Searching among crystals of space group P4mm that contain oxygen for a prescribed elastic constant C13

Among 8 crystals of space group P4mm that contain oxygen, we look for one whose elastic constant C13 comes to 91.32 GPa within 1.00 GPa, calculating the elastic constant C13 with PBEsol in GPAW 26.7.0 for one candidate after another.

The table below gives the formation energy of every candidate, taken from earlier calculations.

| candidate | formation energy (eV/atom) |
|---|---|
| Ba2TiPbO6 | −2.472 |
| WTeO6 | −1.514 |
| MoTeO6 | −1.391 |
| PbTiO3 | −2.364 |
| TiSnPb2O6 | −1.914 |
| TiSnO3 | −2.342 |
| HfTiPb2O6 | −2.459 |
| Ca2ZrTiO6 | −3.221 |

Earlier results for crystals of space group P4mm that contain oxygen show that those with a higher formation energy mostly have a lower elastic constant C13. This guides the choice among the candidates. The first candidate is TiSnO3, whose elastic constant C13 comes out as 61.03 GPa. To raise the result, a crystal with a lower formation energy is chosen, namely Ca2ZrTiO6 at −3.221 eV/atom, and it yields 90.78 GPa. This is the crystal that was sought, and the search ends here.